Goal: the strain along [0001] under uniaxial stress at which AlH3 (R-3c) has a band gap of 3.196 eV, within 0.020 eV. Calculations with HSE06@PBE in GPAW. Geometries come from an earlier relaxation with PBE. Settings other than -2, -1, 0, +1 and +2 % cannot be run.

First run at 0 %: 3.245 eV. The value is above target. One run does not show which way to go, so −1 % is tried next, giving 3.312 eV. A straight line through the last two runs reaches the target near +0.7 %. The nearest available setting is +1 %, which gives 3.165 eV. No setting meets the target. The target of 3.196 eV lies between the results for 0 % and +1 %, but neither is within tolerance. Closest is +1 %, with 3.165 eV. A straight line between the two results reaches the target at about +0.6 %.